To find an effective hole mass of 1.078 mₑ within 0.040 mₑ among 11 crystals that contain indium, candidates are calculated one at a time with r2SCAN+rVV10 in VASP 6.6.1. The table lists the band gap of each candidate from previous calculations.

| candidate | band gap (eV) |
|---|---|
| Y3Sc2In3N8 (Cm) | 1.561 |
| ScInTe3 (Cmc2_1) | 0.742 |
| In5BN6 (R3) | 0.450 |
| GaInS2 (P-3m1) | 1.499 |
| InB2N3 (Fmm2) | 2.492 |
| ScAlIn2N4 (Cm) | 1.663 |
| InHO2 (Pmn2_1) | 2.573 |
| YSc2InN4 (P2/m) | 1.185 |
| ScInN2 (R-3m) | 2.251 |
| GaInAsP (P-4m2) | 0.896 |
| AlIn2SbAs2 (Imm2) | 0.429 |

Among crystals that contain indium, a larger band gap has mostly gone with a larger effective hole mass in earlier results. The choice is guided by this. The first candidate, ScInTe3, gives 0.399 mₑ. A larger band gap should raise the result, so ScInN2 (2.251 eV) is calculated next, giving 0.421 mₑ. The value falls short of the target, so InHO2, with a larger band gap of 2.573 eV, comes next and gives 1.096 mₑ. This result is within tolerance of the target, so this is the crystal sought.